**Adjusting the biaxial strain in the (100) plane to set the mean nearest-neighbour distance of SrPdO2 (P4/mmm)**

The aim was to find the biaxial strain in the (100) plane that brings the mean nearest-neighbour distance of SrPdO2 (P4/mmm) to 2.1864 Å, within a tolerance of 0.0006 Å, on the basis of PET-MAD-S 1.6 calculations carried out in UPET. Runs can be carried out only at -1, 0, +1 and +2 %, with no intermediate settings.

The first run, at +2 %, gives 2.1879 Å. So far the value is too high. It is known that stretching a crystal usually moves its atoms apart, and the search therefore continues with +1 %, for which we obtain 2.1862 Å. The result lies close enough to 2.1864 Å to fall within the tolerance, and no further runs are needed. By interpolating between the calculated points, we estimate that exactly 2.1864 Å is reached near +1.12 %.